**Pressure required for a target band gap of MgZnSeS (P3m1)**

At which pressure does the band gap of MgZnSeS (P3m1) reach 1.760 eV, within 0.010 eV? Calculations with PBEsol in VASP 6.6.1 answer this. The accessible settings are limited to 0, 1.5, 3 and 6 GPa.

At 0 GPa, the first result is 1.629 eV. Since the first run, at an extreme setting, came out too low, only the settings on one side remain. Setting 1.5 GPa follows and gives 1.696 eV. A linear estimate from the last two runs puts the target near 2.9 GPa. The closest setting available is 3 GPa, which gives 1.758 eV. The target 1.760 eV is met within the tolerance, which ends the search after three runs.